We look for a crystal with a minimum direct gap of 0.89 eV, within 0.03 eV, among 8 crystals that contain phosphorus, calculating one candidate after another with TPSS in VASP 6.6.1. Each structure had first been relaxed with PBEsol, a separate method from that used for the calculations themselves. For every candidate, the mean atomic mass is known in advance:

| candidate | structure | mean atomic mass (u) |
|---|---|---|
| AlBP2 | R3m | 24.93 |
| Ga2InP3 | P3m1 | 57.86 |
| Ag5PS4 | Cmc2_1 | 69.86 |
| Al3Ga2As3P2 | Imm2 | 50.71 |
| B3PN2 | Cm | 15.24 |
| B2PN | P3m1 | 16.65 |
| BaNa2MgP2O8 | P-3m1 | 28.40 |
| AlGa2In2P5 | R3m | 55.09 |

Earlier results for crystals that contain phosphorus show that those with a higher mean atomic mass mostly have a smaller minimum direct gap, which helps to guide the choice.

Beginning with AlGa2In2P5, we obtain a minimum direct gap of 1.08 eV. That is too high, so the next candidate should have a higher mean atomic mass: Ga2InP3, with 57.86 u. It gives 0.90 eV. With that result, the search has found its crystal, after two runs.